Task: find which of 13 crystals that contain cadmium has a bulk modulus of 44.6 GPa, within 3.0 GPa. The bulk modulus is calculated for one candidate at a time with PBEsol in the unnamed code. The mean nearest-neighbour distance of each candidate is known from earlier calculations and is listed below.

| candidate | structure | mean nearest-neighbour distance (Å) |
|---|---|---|
| ZnCdSe2 | P-4m2 | 2.4980 |
| AlGa3Cd4As4S4 | R3m | 2.4061 |
| Cd2GeSnO6 | R3 | 1.9843 |
| Zn5CdTe5S | P3m1 | 2.5696 |
| CdAs2 | I4_122 | 2.5280 |
| Zn2Cd3Te5 | R3m | 2.7108 |
| Zn2CdCu | P4/mmm | 2.6035 |
| KCdF3 | cubic perovskite | 2.3741 |
| MgZnCd2TeS3 | Pm | 2.4387 |
| MgCd3Se2S2 | P3m1 | 2.5345 |
| K2ZnCdP2 | P-6m2 | 2.7776 |
| MgZn3Cd2O6 | P31m | 1.9927 |
| Mg2ZnCdO4 | Pm | 1.9902 |

The choice of candidates follows a trend seen earlier for crystals that contain cadmium. Where the mean nearest-neighbour distance is larger, the bulk modulus is mostly lower.

1. The search begins with KCdF3, for which the result is 62.4 GPa.
2. The value exceeds the target. Next is ZnCdSe2, which has a larger mean nearest-neighbour distance (2.4980 Å). Result: 58.0 GPa.
3. Above target. The next candidate, Zn2CdCu, has a larger mean nearest-neighbour distance of 2.6035 Å and returns 95.8 GPa.
4. Contrary to the guiding rule, Zn2CdCu is further from the target. Other factors besides mean nearest-neighbour distance are involved, and the search goes on. Since the result is above target, K2ZnCdP2 is chosen for its larger mean nearest-neighbour distance of 2.7776 Å. It gives 36.2 GPa.
5. A straight line through the last two results puts the target at a mean nearest-neighbour distance of about 2.7531 Å. Of the remaining candidates, Zn2Cd3Te5 (2.7108 Å) is nearest. It gives 43.9 GPa.

This is the crystal that was looked for, and the search ends.